# Identification among crystals of space group Pa-3 of a crystal with a given bulk modulus

Which of 11 crystals of space group Pa-3 has a bulk modulus of 97 GPa, to within 2 GPa? Candidates are calculated one after another with LDA in CP2K 2026.2.

The following table lists the volume per atom of the candidates, taken from previous calculations.

| candidate | volume per atom (Å³) |
|---|---|
| InAs | 25.06 |
| AlSb | 25.87 |
| ZnSe2 | 19.87 |
| AlAs | 20.45 |
| GeS2 | 17.19 |
| NiTe2 | 20.90 |
| SnO2 | 10.77 |
| HgSe2 | 24.44 |
| CdSe2 | 23.56 |
| ZrSe2 | 23.11 |
| GaAs | 20.40 |

Among crystals of space group Pa-3, earlier results indicate that a larger volume per atom mostly goes with a lower bulk modulus. The choice of candidates follows this trend.

The first candidate is InAs, whose bulk modulus comes out as 59 GPa. With the value too low, NiTe2 is chosen next for its smaller volume per atom of 20.90 Å³. The calculation returns 97 GPa. This is close enough to the target of 97 GPa, and the search concludes with this crystal after two runs.